The aim here is a density of 6.092 g/cm³ for Ca2HgSb (Heusler), accurate to 0.020 g/cm³, and the setting to vary is the biaxial strain in the (111) plane. All runs use PBEsol in VASP 6.6.1. The calculations are limited to a fixed set of settings, namely 0, +1, +2 and +3 %, and no values in between are available.

Starting at +2 %, we find 6.048 g/cm³. The value so far is too low. Since stretching a crystal usually lowers its density, the next setting should lie on the side this indicates, and so we take +1 %, which gives 6.128 g/cm³. Here the search ends without a match. The settings +1 % and +2 % are neighbours, and the target of 6.092 g/cm³ falls between their results, but neither result lies within the tolerance. The closer of the two is +1 %, at 6.128 g/cm³. A straight line between the two results would reach the target at about +1.5 %.